Using PBE in VASP 6.6.1, we calculate the density of 9 crystals of space group P-4m2 one at a time until we find one that reaches 4.77 g/cm³ within 0.10 g/cm³. For each candidate the mean atomic mass is already known, as the following table shows.

| candidate | mean atomic mass (u) |
|---|---|
| Zn2Si3N3 | 32 |
| MgCd5Te6 | 113 |
| Hf2WS2 | 121 |
| NaTlS2 | 73 |
| Cd3HgSe4 | 107 |
| La2NbO3 | 70 |
| Ga2PN | 46 |
| Sc2GaP3 | 42 |
| BP2 | 24 |

For crystals of space group P-4m2, earlier results suggest that the mean atomic mass and the density tend to rise together: a higher mean atomic mass mostly comes with a higher density. This helps us choose among the candidates.

The search opens with La2NbO3, whose calculated density is 6.94 g/cm³. This is too high, so a crystal with a lower mean atomic mass is chosen next: Sc2GaP3, with a mean atomic mass of 42 u. It gives 3.97 g/cm³. By a linear estimate from the last two results, the target should lie at a mean atomic mass of about 50 u. The candidate left that comes nearest is Ga2PN, with 46 u, and its result is 4.83 g/cm³. That falls within the tolerance, so the search ends here with this crystal after three runs.